### A crystal with the wanted band gap among crystals that contain cadmium

Among 11 crystals that contain cadmium, I looked for one with a band gap of 1.155 eV, within 0.100 eV, calculating one at a time with r2SCAN+rVV10 in VASP 6.6.1. The mean atomic mass was already known for every candidate, as listed below.

| candidate | mean atomic mass (u) |
|---|---|
| Cd2TeS (P-4m2) | 96.12 |
| Cd3Pd (Cu3Au type) | 110.91 |
| Mg4CdO5 (I-4m2) | 28.96 |
| CdTe (zinc blende) | 120.00 |
| Cd5Te3Se2 (I-4m2) | 110.28 |
| CsCdF3 (cubic perovskite) | 60.46 |
| CdSe (zinc blende) | 95.69 |
| MgCdSe2 (P-4m2) | 73.66 |
| CdSb (Pbca) | 117.09 |
| CdS (zinc blende) | 72.23 |
| CdCl2 (P-4m2) | 61.10 |

For crystals that contain cadmium, previous results suggest that the mean atomic mass and the band gap mostly move in opposite directions. Candidates with a higher mean atomic mass should therefore have a smaller band gap, and I chose on that basis. Mg4CdO5 came first and gave 2.321 eV. To bring the value down, I chose CsCdF3, with a higher mean atomic mass of 60.46 u, and it gave 4.065 eV. Contrary to the rule of thumb, CsCdF3 ended up further from the target, so other things besides the mean atomic mass matter too. To bring the value down, I chose CdTe, with a higher mean atomic mass of 120.00 u, and it gave 1.164 eV. Since this is within the tolerance, this crystal is the answer, found after three runs.